The aim is to identify, among 13 crystals of three elements, one with an effective electron mass of 0.356 mₑ within 0.020 mₑ, and to this end the candidates are calculated one at a time with PBE+D3 in SIESTA 5.4.2. The table below gives the minimum direct gap of the candidates, taken from earlier calculations.

| candidate | structure | minimum direct gap (eV) |
|---|---|---|
| LaAlO3 | cubic perovskite | 3.619 |
| GaInP2 | Cm | 0.989 |
| Na6CdCl8 | Fm-3m | 4.311 |
| ZnSnO3 | Pnma | 0.886 |
| BaIF | P4/nmm | 4.213 |
| HgPbSe2 | P3m1 | 0.968 |
| MgHgBr4 | P-4m2 | 2.210 |
| CaZn2P2 | P-3m1 | 1.167 |
| BaClF | P4/nmm | 5.869 |
| MgHgI4 | P-4m2 | 1.959 |
| KBiO2 | R-3m | 1.649 |
| Ga3In2P5 | C2 | 1.189 |
| MgZn4Se5 | R3m | 1.536 |

Earlier results for crystals of three elements show that those with a larger minimum direct gap mostly have a larger effective electron mass, and this trend guides the choice of candidates.

Starting with MgZn4Se5, the calculation gives an effective electron mass of 0.113 mₑ. Since this is too low, a crystal with a larger minimum direct gap is taken next: LaAlO3, with a minimum direct gap of 3.619 eV, which gives 0.548 mₑ. A linear estimate based on the last two results suggests a minimum direct gap of about 2.700 eV. Of the remaining crystals, MgHgBr4 (2.210 eV) lies nearest to this, and its result is 0.425 mₑ. From a straight line through the last two results, the target should correspond to a minimum direct gap of roughly 1.420 eV, and the nearest remaining candidate, KBiO2 with 1.649 eV, gives 0.337 mₑ. This crystal thus meets the target of 0.356 mₑ, which concludes the search.